The question is which shear strain between [001] and [100] gives Ca2MnFeSi2 (P-4m2) a mean nearest-neighbour distance of 2.5316 Å, within 0.0010 Å. It is answered by calculations with PBEsol, carried out in VASP. Calculations are available only at the following settings: 0, +2.25, +4.5 and +6.75 %.

Starting at 0 %, the result is 2.5468 Å. The search proceeds to +2.25 % and obtains 2.5394 Å. This follows from the first run, made at the edge of the range, having returned too high a value, which left only one side to explore.

A linear estimate based on the last two runs gives about +4.6 %. Taking the nearest available setting, +4.5 %, the result is 2.5321 Å. The result agrees with the target of 2.5316 Å within the tolerance, so the search stops here.